Among 15 crystals that contain phosphorus, we look for a transverse speed of sound of 2.56 km/s, with a tolerance of 0.05 km/s. The transverse speed of sound is calculated with GFN1-xTB in tblite 0.8.0, one crystal after another. Earlier calculations give the volume per atom for every candidate, as listed here.

| candidate | structure | volume per atom (Å³) |
|---|---|---|
| Al4As3P | P3m1 | 21.541 |
| In3AsP2 | P-4m2 | 27.036 |
| Al4As2PN | R3m | 19.278 |
| In4As3P | R3m | 27.677 |
| Al2Ga6As7P | P3m1 | 23.221 |
| Al3Ga3As5P | Cm | 22.574 |
| In3As2P | Pmm2 | 27.517 |
| AlB5As2P4 | P3m1 | 13.889 |
| Ga6BiPO14 | R3m | 12.496 |
| Al2Ga3As4P | R3m | 22.778 |
| In5AsP4 | I-4 | 26.857 |
| Ga4SbAs2P | Cm | 24.761 |
| Al3In2As3P2 | R3m | 23.343 |
| Ga3InAs2P2 | Pm | 23.608 |
| AlGa3In2P6 | C2 | 23.204 |

For crystals that contain phosphorus, earlier results suggest that as the volume per atom rises, the transverse speed of sound tends to fall. That helps in choosing which candidate to try.

We start with Al4As2PN, which gives 2.77 km/s.

Too high, so we pick a larger volume per atom. For Al4As3P, with 21.541 Å³, we get 2.93 km/s.

This goes against the rule of thumb, since Al4As3P moved away from the target. The volume per atom is clearly not the only factor, and the search goes on. Since the value is too high, we move to Ga3InAs2P2, which has a larger volume per atom (23.608 Å³). The result is 2.58 km/s.

So this is the crystal that matches the target of 2.56 km/s, and the search ends.